For Zn2GeSnO6 (R3), the aim is a mean nearest-neighbour distance of 1.955 Å, within 0.002 Å, by adjusting the biaxial strain in the (0001) plane. Each run is calculated with SevenNet-l3i5 in SevenNet 0.13.0. Runs could be performed at -4.5, -3, -1.5 and 0 % and at no other settings.

The first run, at 0 %, gives 1.968 Å.
It is known that stretching a crystal usually moves its atoms apart. As the current value is too high, the next run uses -3 % and gives 1.943 Å.
Drawn through the last two runs, a straight line meets the target at about -1.6 %. The next run is at -1.5 %, the nearest setting, and gives 1.955 Å.
This falls within the tolerance, which concludes the search.